### Mean nearest-neighbour distance of crystals that contain phosphorus: search for a set value

Task: among 13 crystals that contain phosphorus, find one with a mean nearest-neighbour distance of 2.477 Å (tolerance 0.020 Å). Method: PET-OMAD-S, in UPET 0.3.1, one candidate per run.

Known in advance, the mean atomic mass of every candidate:

| candidate | structure | mean atomic mass (u) |
|---|---|---|
| B5SbP6 | Cm | 30 |
| B3AsP2 | P3m1 | 28 |
| TaNb2VAs2P2 | Pmn2_1 | 79 |
| Al3In3AsP5 | P1 | 55 |
| Sr3SbP | Pmm2 | 83 |
| Ga2In2SbP3 | Amm2 | 73 |
| Li3PO4 | Pmn2_1 | 14 |
| NiSi3P4 | I-42m | 33 |
| AlGaSbP | Cm | 62 |
| Ga5SbP6 | P1 | 55 |
| GaInAsP | Cm | 73 |
| Ta6AsP5 | P-62m | 110 |
| BeSnP2 | I-42d | 47 |

Trend for crystals that contain phosphorus from earlier results: higher mean atomic mass, mostly larger mean nearest-neighbour distance. The candidates are chosen accordingly.

1. First, Al3In3AsP5. Result: 2.413 Å.
2. Since the last result is too low, the next candidate has a higher mean atomic mass: AlGaSbP, at 62 u, giving 2.433 Å.
3. Estimate (straight line, last two results): mean atomic mass of 77 u. Remaining candidate closest to it: TaNb2VAs2P2, 79 u. Result: 2.470 Å.

The result matches the target 2.477 Å, so this is the crystal looked for. The search stops after three runs.